Which of 13 crystals of two elements has a maximum zone-centre phonon frequency without LO shift of 621 cm⁻¹, within 20 cm⁻¹? Candidates are calculated one after another with MACE-MPA-0, run in MACE 0.3.16. Each candidate's mean atomic mass is known from the start. The values are as follows.

<table>
<tr><th>candidate</th><th>structure</th><th>mean atomic mass (u)</th></tr>
<tr><td>Au2Pt</td><td>Immm</td><td>196</td></tr>
<tr><td>Cu2Mo</td><td>P6/mmm</td><td>74</td></tr>
<tr><td>Ge13C3</td><td>Cm</td><td>61</td></tr>
<tr><td>NbN</td><td>NiAs type</td><td>53</td></tr>
<tr><td>MnRh</td><td>CsCl type</td><td>79</td></tr>
<tr><td>Ni2Ru3</td><td>P-3m1</td><td>84</td></tr>
<tr><td>TaNb</td><td>P4/mmm</td><td>137</td></tr>
<tr><td>TiW</td><td>Cmmm</td><td>116</td></tr>
<tr><td>NiMo2</td><td>P-3m1</td><td>84</td></tr>
<tr><td>WB2</td><td>P6/mmm</td><td>68</td></tr>
<tr><td>Fe3Co2</td><td>C2/m</td><td>57</td></tr>
<tr><td>Ni5Pd3</td><td>P2/m</td><td>77</td></tr>
<tr><td>MnCo</td><td>WC type</td><td>57</td></tr>
</table>

The choice was guided by earlier results for crystals of two elements: where the mean atomic mass is higher, the maximum zone-centre phonon frequency without LO shift is mostly lower. The search starts with TaNb, for which a maximum zone-centre phonon frequency without LO shift of 147 cm⁻¹ is obtained. Too low. Next comes NbN, whose mean atomic mass is lower (53 u). Result: 613 cm⁻¹. This crystal meets the target. The search was completed in two runs.